For TiIr3 (Cu3Au type), the pressure was sought at which the Fermi velocity equalled 4.959 ×10⁵ m/s to within 0.008 ×10⁵ m/s. All runs used MS-B86bl in VASP 6.6.1. Runs were restricted to 0, 2, 4, 6 and 8 GPa.

The search started at 0 GPa, which gave 4.836 ×10⁵ m/s. The search started from an end setting, where the value was found to be too low. This left settings on one side only. 2 GPa followed and yielded 4.879 ×10⁵ m/s.

A linear estimate from the last two results put the target at about 5.7 GPa. The run was made at 6 GPa, the closest setting, and gave 4.962 ×10⁵ m/s. That value lay within the tolerance, and the search was closed.